Using PBE in VASP, we look for the strain along [0001] under uniaxial stress at which GaInN2 (P3m1) reaches a uniaxial stress of −2.5 GPa, allowing 0.2 GPa either way. The available settings are -1, -0.5, +0.5 and +1 %, and no others can be run.

Starting at +0.5 %, we get 1.2 GPa.

So far the result is too high. The physics helps here: more stretching needs more tensile stress. Following that, we go to −0.5 %, which gives −1.2 GPa.

A linear estimate based on the last two runs lands at about −1.04 %. The run at the nearest setting, −1 %, gives −2.4 GPa.

With that, the result is inside the tolerance and no further runs are needed.

Here are all the runs described above, in the order we did them:

| strain (%) | uniaxial stress (GPa) |
|---|---|
| 0.5 | 1.2 |
| −0.5 | −1.2 |
| −1 | −2.4 |